### Tuning the mean nearest-neighbour distance of HfSi2Ge4SnO16 (Cm) by biaxial strain in the (100) plane

To find the biaxial strain in the (100) plane that brings the mean nearest-neighbour distance of HfSi2Ge4SnO16 (Cm) to 1.833 Å (within 0.001 Å), a series of r2SCAN calculations was run in VASP. Runs are available only at -3, -2, -1 and 0 %.

At −2 %, the starting point, the result is 1.842 Å. Current result: too high. It is known that stretching a crystal usually moves its atoms apart. That points to −3 %, which gives 1.833 Å. This lies within tolerance of the target of 1.833 Å, and the search ends after two runs.